Finding the share of Ta replaced by Nb at which TaVC2 (P-6) reaches a given formation energy

In this example, the share of Ta replaced by Nb is sought at which the formation energy of TaVC2 (P-6) reaches 0.0071 eV/atom, within 0.0010 eV/atom. The question is answered by calculations with PBEsol in GPAW 26.7.0. Calculations can be run only at the following settings: 0, 33.3, 66.7 and 100 %.

The first run is made at 66.7 %, and a value of 0.0008 eV/atom is obtained. The result is too low, but with only one run it is not known which way the setting should be changed. A second run is therefore made at 100 %, and 0.0077 eV/atom is obtained. The difference from the target, 0.0071 eV/atom, is now within the tolerance, so the search can be ended. By interpolation between the runs, a value of exactly 0.0071 eV/atom is expected at about 97.1 %.